The task is to find a crystal with a Debye temperature of 256.8 K, within 20.0 K, among 14 crystals that contain lanthanum. Calculations run one by one with MACE-MPA-0+D3(BJ) in MACE.

The volume per atom of each candidate is known from earlier calculations. The table below lists them.

```
candidate    structure  volume per atom (Å³)
LaTaSiGeO8       I-4m2                12.328
LaLuSe3           Pnma                26.426
NaLaTe2           R-3m                33.016
La4Pt4BiSb3      P-43m                25.887
LaMg2TaO6         C2/m                13.550
LaYSc2O6         P-3m1                14.269
KLaHf2O6        P4/mmm                13.800
La2ZnSiO6       P4/mmm                11.290
LaAl2GaO6           R3                10.492
LaSc4InN6         C2/m                12.562
La2ScAlO6          R-3                11.998
LaSc2GaO6           R3                12.057
LaLuS3          P2_1/m                24.657
LaGaB2O6            R3                11.782
```

Known trend for crystals that contain lanthanum: as volume per atom rises, Debye temperature mostly falls. The choice of candidates follows this.

Starting candidate: LaSc4InN6, with 615.4 K.

The value is too high, so the search moves to a larger volume per atom. NaLaTe2 has 33.016 Å³, and its result is 192.1 K.

Too low. So the next pick has a smaller volume per atom. LaLuSe3, with 26.426 Å³, gives 224.3 K.

The result is below the target. La4Pt4BiSb3 has a smaller volume per atom (25.887 Å³) and is tried next. It gives 193.2 K.

The result for La4Pt4BiSb3 moved away from the target, against the rule of thumb. The volume per atom is not all that counts. The search goes on. A smaller volume per atom is needed, and LaLuS3 (24.657 Å³) is calculated next, returning 243.4 K.

This is the crystal the search was for. The search ends.